## Screening crystals that contain antimony for a target band gap

One candidate at a time, the band gap of 10 crystals that contain antimony is calculated with HSE06 in VASP 6.6.1 until one lies within 0.07 eV of 0.89 eV. Relaxation of the crystal structures had been done beforehand with PBE. Already known for all candidates, the mean atomic mass is listed below.

| candidate | structure | mean atomic mass (u) |
|---|---|---|
| LuNiSb | half-Heusler | 118 |
| AgSbS2 | C2/c | 73 |
| Al4SbAs2P | Pm | 51 |
| CdSbS2Cl | Pnma | 67 |
| GaAlSb2 | F-43m | 85 |
| TlSbTe2 | R-3m | 145 |
| Al3InSb2As2 | Pmm2 | 74 |
| HgSbAsO6 | P312 | 55 |
| GdNiSb | half-Heusler | 113 |
| AlGa2Sb2As | P3m1 | 81 |

The choice draws on earlier results for crystals that contain antimony: those with a higher mean atomic mass mostly show a smaller band gap. The search opens with LuNiSb, which gives 0.35 eV. This is too low, so a crystal with a lower mean atomic mass is next: GaAlSb2, with 85 u. It gives 0.89 eV. With this result, the crystal sought has been found.